This search finds the pressure for which the effective hole mass of NaCl (rock salt) equals 1.08 mₑ within 0.01 mₑ. Calculations: SCAN, VASP 6.6.1. Calculations exist for 0, 2, 4, 6 and 8 GPa and for no other settings.

At 0 GPa, the first run gives 1.29 mₑ.

The first run used an end setting and gave a value that was too high. Only settings on one side remain. The next is 4 GPa, which gives 1.16 mₑ.

From the last two runs, a straight line hits the target at roughly 6.5 GPa. At 6 GPa, the closest setting, the result is 1.11 mₑ.

A linear estimate from the last two runs points to about 7.2 GPa. We run the nearest setting, 8 GPa, and get 1.08 mₑ.

The value is close enough. The search ends after four runs.